**A search over the biaxial strain in the (0001) plane for a wanted strain normal to the plane of TaWMoN3 (R3)**

We look for the biaxial strain in the (0001) plane that brings the strain normal to the plane of TaWMoN3 (R3) to 0.4 % within 0.1 %, calculating with r2SCAN in the unnamed plane-wave code. The possible settings for a run are limited to -1.5, -0.75, +0.75 and +1.5 %, so the answer has to be found among these values.

At +0.75 %, the starting point, the calculation gives -0.4 %. So far the result is too low. It is known that a crystal that is stretched in a plane usually gets thinner across it. The search therefore continues with -1.5 %, and the calculation returns 0.9 %. From the last two results a linear estimate of -0.63 % follows. The nearest available setting to this is -0.75 %, which gives 0.5 %. This value satisfies the tolerance, so the protocol stops at this point.